## Search over biaxial strain in the (0001) plane for a target minimum direct gap in WMo3Te7Se (P3m1)

The biaxial strain in the (0001) plane is sought at which WMo3Te7Se (P3m1) has a minimum direct gap of 0.73 eV (tolerance 0.01 eV). Runs are done with rVV10 in the unnamed code. Calculations are restricted to the settings -1.5, -0.75, 0, +0.75 and +1.5 %.

A first run at -0.75 % gives a value of 0.79 eV. Since the value is too high and one run does not show the trend, the next run is at -1.5 %. Result: 0.87 eV. A straight line through the last two runs reaches the target at about -0.19 %. The nearest available setting, 0 %, gives 0.73 eV. This is within tolerance of the target, and the search ends.